Among 13 crystals that contain oxygen, we look for a volume per atom of 9.8 Å³, within 0.2 Å³. One candidate at a time, r2SCAN calculations in the unnamed code give the volume per atom. The table lists the mean atomic mass of each candidate, which is already known.

| candidate | structure | mean atomic mass (u) |
|---|---|---|
| ZrSiGe2O8 | Cmm2 | 32.71 |
| HfPbO3 | cubic perovskite | 86.74 |
| CdO | P4_2/mnm | 64.20 |
| GeSnO4 | Imm2 | 42.56 |
| Ba3SiO5 | I4/mcm | 57.79 |
| ZrHf2SnO8 | Pmm2 | 57.91 |
| CaTi2PbO6 | P4mm | 43.90 |
| Cu2SnO3 | Imm2 | 48.97 |
| K2ZrRuO6 | Fm-3m | 36.65 |
| TaNbAl2O8 | Cm | 37.98 |
| GeSn3O8 | Immm | 46.40 |
| HfZn2SnO6 | R3 | 52.40 |
| Ba6Ni5O15 | R32 | 52.21 |

Earlier results for crystals that contain oxygen show that those with a higher mean atomic mass mostly have a larger volume per atom. We use this to guide the choice.

We start with Ba6Ni5O15, which gives 13.9 Å³. We need a lower result, so we take ZrSiGe2O8, with a lower mean atomic mass of 32.71 u. The calculation gives 9.8 Å³. This crystal matches the target of 9.8 Å³, and the search ends.